# Cu3N (Pm-3m): which isotropic strain gave the minimum direct gap we were after

We wanted to find the isotropic strain at which Cu3N (Pm-3m) had a minimum direct gap of 0.66 eV, give or take 0.01 eV. For that we ran PBEsol in the unnamed code. Only the settings 0, +0.6, +1.2, +1.8 and +3 % are admissible for the calculations.

Our first try was at 0 %, which came out at 0.55 eV. That first run, at the outermost setting, gave a value that was too low. Nothing lay past it, so we went the other way to +0.6 %, and the result was 0.61 eV.

Going by a straight line through the two latest results, the target sat at roughly +1.10 %. The closest setting on offer was +1.2 %, which came out at 0.66 eV. This result was close enough to the target of 0.66 eV, and the search ended after three runs.